## Finding the share of In replaced by Al that gives GaIn3P4 (Pm) a prescribed Poisson's ratio

The Poisson's ratio of GaIn3P4 (Pm) is to be brought to 0.2817, with a tolerance of 0.0005, by varying the share of In replaced by Al. All values are obtained from PBEsol calculations in the unnamed code. It is assumed that runs are possible at 0, 33.3, 66.7 and 100 % and at no other settings.

The first run, at 66.7 %, gives 0.2783. The value falls short of the target, but one run does not show which way to go. A further run at 100 % is made, and 0.2750 is obtained.

The linear estimate from the last two runs is about 32 %. Since 33.3 % is the nearest available setting, it is chosen, and it gives 0.2816. This is within the tolerance, and the search is ended.